# Finding the strain along [100] under uniaxial stress that gives ZrO2 (P2_1/c) a chosen band gap

For ZrO2 (P2_1/c), we search for the strain along [100] under uniaxial stress that brings the band gap to 3.453 eV, allowing a deviation of 0.003 eV. All runs use LDA in SIESTA. A relaxation with r2SCAN preceded these calculations and provided the crystal structures. Only the following settings are available for runs: -2.4, -1.2, 0, +1.2 and +2.4 %.

We begin at 0 % and obtain 3.462 eV.

The value is above the target. With only one run we do not yet know the direction, so we try +1.2 % and obtain 3.454 eV.

We have reached the target of 3.453 eV within the tolerance, which ends the search.